This page records a search among 11 crystals that contain aluminium for a Young's modulus of 91.0 GPa, within 6.0 GPa. Each candidate is calculated in turn with PBE+D3 in SIESTA 5.4.2.

From earlier calculations, the following values of formation energy are available for the candidates:

| candidate | structure | formation energy (eV/atom) |
|---|---|---|
| Al3InSb2As2 | Cmm2 | −0.27 |
| AlGaSbP | P3m1 | −0.28 |
| AlGaSbAs | P3m1 | −0.27 |
| Al2PN | R3m | −0.77 |
| Al2AsP | R3m | −0.56 |
| AlGa3Sb4 | P-43m | −0.17 |
| AlGa2InO6 | R3 | −2.06 |
| MgZnAl4O8 | F-43m | −2.91 |
| Al3As2P | Imm2 | −0.55 |
| Al3GaSb4 | P-43m | −0.18 |
| Al5As3P2 | R3m | −0.56 |

Earlier results for crystals that contain aluminium show that those with a higher formation energy mostly have a lower Young's modulus. This was used to guide the choice of candidates.

1. For Al3GaSb4, the first candidate, a Young's modulus of 77.8 GPa is calculated.
2. Since the value is too low, a lower formation energy is looked for. AlGaSbP (−0.28 eV/atom) is chosen and gives 91.3 GPa.

The search is complete at this point. The crystal sought is this one, found after two runs.